Among 9 crystals that contain tin, one is sought whose mean nearest-neighbour distance equals 1.73 Å to within 0.04 Å. Calculations with PBE in VASP 6.6.1 are made for a single candidate at a time.

The candidates, with their previously known mean atomic masses, are these:

| candidate | mean atomic mass (u) |
|---|---|
| Si5Ge2Sn (Amm2) | 51 |
| HfGeSn2O8 (P2/m) | 51 |
| SnSiO4 (Pmma) | 35 |
| Sn2SeS (Pmm2) | 87 |
| In2AuSn2 (C2/m) | 133 |
| La2ZnSnO6 (R-3) | 56 |
| NiCuSn3 (P3m1) | 96 |
| Zn4GeSn3O12 (Cm) | 44 |
| KSrSnBiO6 (F-43m) | 55 |

Among crystals that contain tin, a higher mean atomic mass has mostly gone with a larger mean nearest-neighbour distance in earlier results. This trend is used to choose which candidate to try.

1. The first candidate is NiCuSn3, whose mean nearest-neighbour distance comes out at 2.69 Å.
2. With the value above the target, a candidate with a lower mean atomic mass is needed, and SnSiO4 (35 u) gives 1.72 Å.

This is the crystal that was sought, and the search ends here.